Target: a minimum direct gap of 0.857 eV for GeSnTeSe (Pm), within 0.005 eV, to be reached by adjusting the pressure. Runs use HSE06@PBE in GPAW. The crystal structures had been relaxed with rev-vdW-DF2 before these calculations. The settings open to us are limited to 0, 0.5, 1 and 1.5 GPa.

The first run, at 0 GPa, gives 0.965 eV. First run at an end of the range: too high. Remaining settings all lie on one side, and 1 GPa is next, with 0.900 eV. The last two runs give a linear estimate of about 1.66 GPa. Nearest available: 1.5 GPa, with 0.859 eV. Close enough to 0.857 eV, and the search stops here.